## Search over the pressure for a target c-axis Drude plasma energy of TaB2 (P6/mmm)

At which pressure does the c-axis Drude plasma energy of TaB2 (P6/mmm) come to 9.35 eV, within 0.01 eV? This is determined with PBE in VASP. Calculations are available for 0, 2, 4 and 6 GPa only.

The search is started at 0 GPa, which gives 9.28 eV.

A value that is too low was obtained in the first run, which used the extreme setting. Only one side is therefore left, and 4 GPa is run next, giving 9.35 eV.

The target of 9.35 eV is met within the tolerance, and the search is stopped.